### Screening of crystals of space group R-3m that contain oxygen for a given elastic constant C44

This section searches 12 crystals of space group R-3m that contain oxygen for an elastic constant C44 of 67 GPa ± 3 GPa. Calculations use SevenNet-l3i5+D3(BJ) in SevenNet, one candidate at a time.

The table lists the formation energy of every candidate, taken from earlier calculations.

| candidate | formation energy (eV/atom) |
|---|---|
| Mg4ZnO5 | -2.5431 |
| RbNaI2O8 | -0.7837 |
| ScAuO2 | -2.2455 |
| Zn2AlIn3O8 | -1.8054 |
| Cs2CdS2O6 | -1.6143 |
| SrZn3O4 | -1.6262 |
| Zr3Hf2O10 | -3.4339 |
| Sc3Zn2AlO8 | -2.8667 |
| Cs3RbO2 | -1.0791 |
| Mg3Zn2O5 | -2.2456 |
| CsNaI2O8 | -0.7907 |
| Ba2SrNb2O8 | -2.8621 |

In earlier results for crystals of space group R-3m that contain oxygen, formation energy and elastic constant C44 mostly move in opposite directions: a higher formation energy means a lower elastic constant C44. This informs which candidate is tried.

First calculated: CsNaI2O8, with an elastic constant C44 of 4 GPa. The value is too low. ScAuO2, whose formation energy is lower at -2.2455 eV/atom, is calculated next and gives 16 GPa. Below target. A candidate with a lower formation energy is taken: Zr3Hf2O10, formation energy = -3.4339 eV/atom, giving 136 GPa. Fitting a straight line to the last two points gives a formation energy of about -2.7506 eV/atom. Ba2SrNb2O8, at -2.8621 eV/atom, is the nearest match left. It yields 4 GPa. Linear estimate from the last two results: formation energy ≈ -3.1350 eV/atom. Nearest remaining candidate: Sc3Zn2AlO8 (-2.8667 eV/atom), result 68 GPa. This is the crystal being searched for, and the search ends.